**Finding the crystal among crystals of three elements with the wanted transverse speed of sound**

The task is to pick out, from 10 crystals of three elements, one with a transverse speed of sound of 3.380 km/s within 0.080 km/s. The candidates are calculated singly with PET-MAD-S 1.6 in UPET 0.3.1. We already have the mean nearest-neighbour distance for all candidates from earlier work, as follows.

| candidate | structure | mean nearest-neighbour distance (Å) |
|---|---|---|
| AlIn2F9 | P-3m1 | 1.912 |
| Hf2CN | P4/mmm | 2.291 |
| Si4PbC5 | I-4 | 1.926 |
| Cs3RbI4 | Im-3m | 3.951 |
| HfWN2 | P-6m2 | 2.185 |
| HfTeF2 | P4/mmm | 2.254 |
| Ir3Te2Se4 | Cm | 2.519 |
| PtRhIr2 | P4mm | 2.699 |
| MgHgS2 | R3m | 2.485 |
| Cu3SbTe4 | C2/m | 2.689 |

For crystals of three elements, past results suggest that a lower transverse speed of sound usually comes with a larger mean nearest-neighbour distance. We pick candidates with that in mind. First up is HfTeF2, with a transverse speed of sound of 2.552 km/s. To bring the value up to the target, we chose a crystal with a smaller mean nearest-neighbour distance, namely AlIn2F9 at 1.912 Å. The result is 3.440 km/s. With that, we have found the crystal we wanted, and no further candidates need checking.